Of 11 crystals that contain oxygen, which reaches a maximum zone-centre phonon frequency without LO shift of 853.10 cm⁻¹, within 20.00 cm⁻¹? Calculations with MACE-MPA-0 in MACE answer this, one candidate at a time.

The mean nearest-neighbour distance of each candidate, known from earlier calculations, is listed below.

```
candidate   structure  mean nearest-neighbour distance (Å)
YTlO3             R32                                 2.25
LiAsO2           R-3m                                 2.21
Hf2FeCuO6          R3                                 2.06
ZrSiN2O            Cc                                 1.74
Lu2Si3N4O3    P-42_1m                                 1.79
Ca2ScNbO6        Pmm2                                 2.03
SrCa2Pd3O6       Cmmm                                 2.16
MoTe3O12         Pmmm                                 1.91
HfTiNbO6         Imm2                                 2.14
MgCu4O5          R-3m                                 2.12
Li2Ta3MnO8        R3m                                 2.03
```

Earlier results for crystals that contain oxygen show that a larger mean nearest-neighbour distance mostly goes with a lower maximum zone-centre phonon frequency without LO shift. This guides the choice of candidates. The first candidate is Ca2ScNbO6, with a maximum zone-centre phonon frequency without LO shift of 763.84 cm⁻¹. The result lies below the target, so Lu2Si3N4O3 is tried next, as its mean nearest-neighbour distance is smaller (1.79 Å). It gives 1084.54 cm⁻¹. The last two results, joined by a straight line, suggest a mean nearest-neighbour distance of about 1.96 Å. The nearest candidate still available is MoTe3O12 at 1.91 Å. It gives 843.93 cm⁻¹. This meets the target within the tolerance, so the search ends here with this crystal.